Search over thickness of a film with (010) faces for a wanted mean nearest-neighbour distance of Si2C (C2/m)

Calculations with PET-OMAD-S in UPET 0.3.1 determine the thickness of a film with (010) faces that brings the mean nearest-neighbour distance of Si2C (C2/m) to 1.7566 Å within 0.0010 Å. Runs are possible only at 4.8, 6.5, 8.1 and 9.7 Å.

First run at 8.1 Å gives 1.7487 Å.

Too low. One run does not show which way to go, so a second run at 6.5 Å: 1.7394 Å.

The step went the wrong way. Reversing to 9.7 Å gives 1.7572 Å.

The search is complete after three runs, as this result lies within tolerance.